Which of 11 crystals of four elements has a band gap of 0.257 eV, within 0.030 eV? The band gap was calculated for one candidate at a time with LDA (VWN) in FLEUR MaX-R8.1. The geometries were taken from an earlier relaxation performed with rVV10.

The table below lists the mean atomic mass of each candidate, which is already known.

| candidate | structure | mean atomic mass (u) |
|---|---|---|
| YPbSbI2 | P-6m2 | 134.3 |
| ZrWTe2S2 | P-6m2 | 99.1 |
| ReMoSe3S | P3m1 | 91.9 |
| InGeSb3S7 | P3m1 | 64.8 |
| WMoSe3S | P3m1 | 91.5 |
| ZrSnTe2S2 | P-6m2 | 88.2 |
| GeBi2Sb2Te7 | P3m1 | 135.6 |
| Sc2Ge2Se2S3 | P3m1 | 54.4 |
| Ge4TeSeS2 | Pm | 70.2 |
| Pt2SeSO2 | Pm | 88.9 |
| WMoTe2S2 | P-6m2 | 99.9 |

In earlier results for crystals of four elements, crystals with a higher mean atomic mass have mostly shown a smaller band gap. This observation is used to choose among the candidates. The value obtained for YPbSbI2, the starting candidate, is 0.451 eV. To lower the result, a candidate with a higher mean atomic mass is needed. GeBi2Sb2Te7, at 135.6 u, gives 0.242 eV. Since the value is within the tolerance, this crystal is identified as the one sought, and no further candidates need to be examined.